**Finding the biaxial strain in the (0001) plane that gives SiC (P6_3mc) a wanted mean nearest-neighbour distance**

For SiC (P6_3mc), we look for the biaxial strain in the (0001) plane that brings the mean nearest-neighbour distance to 1.894 Å, within 0.001 Å. Each setting is calculated with PBEsol, using Quantum ESPRESSO. The available settings are -2, -1, 0, +1 and +2 %. Runs at other values are not possible.

We start at 0 % and obtain 1.885 Å. The value so far is too low. Since stretching a crystal usually moves its atoms apart, the next setting should lie on the side that corrects this, so the next run uses +1 %. It gives 1.892 Å. The change went the right way, so we go on to +2 %. The result is 1.894 Å. This is within the tolerance, so the search stops here.